Determination of the pressure that yields a prescribed density in Ni3PtGe4 (P4/mmm)

A sequence of runs with PBEsol in Quantum ESPRESSO is carried out to identify the pressure at which the density of Ni3PtGe4 (P4/mmm) equals 10.9 g/cm³ within 0.1 g/cm³. The settings considered here are restricted to 0, 5, 10 and 15 GPa.

An initial run is made at 0 GPa and results in 10.3 g/cm³.

It is known that pressure raises the density. With the current value too low, the calculation was therefore repeated at 10 GPa, which yielded 10.9 g/cm³.

This lies within the tolerance, and the search was concluded after two runs.